## Finding the strain along [100] under uniaxial stress at which CaCu2O3 (Pmmn) has the desired uniaxial stress

The question is at which strain along [100] under uniaxial stress the uniaxial stress of CaCu2O3 (Pmmn) reaches −2.334 GPa, within 0.500 GPa. I answered it with HISS calculations in the unnamed code. Runs are restricted to the following settings: -3, -1.5, +1.5 and +3 %.

The first run is at −3 % and gives −4.815 GPa.

So far the value is too low. The next setting follows from the fact that more stretching needs more tensile stress, which points to −1.5 %. Its result is −2.572 GPa.

With this result inside the tolerance, the search is complete after two runs.